Finding the biaxial strain in the (100) plane at which TiO2 (C2/m) reaches a target minimum direct gap

For TiO2 (C2/m), the question was which biaxial strain in the (100) plane would bring the minimum direct gap to 2.99 eV, within 0.01 eV. Runs with PBEsol in VASP were made to settle it. The available settings were -0.75, 0, +0.75 and +1.5 %, and no calculations were made between or beyond them.

The first run, at 0 %, gave 2.96 eV. The value was too low. Since one run could not tell us the direction, we tried +1.5 % next and obtained 2.89 eV. According to a straight line through the two latest points, the target lay near -0.64 %. A run at -0.75 %, as close to this as possible, gave 2.99 eV. The result was close enough to 2.99 eV, within the tolerance, and the search stopped here.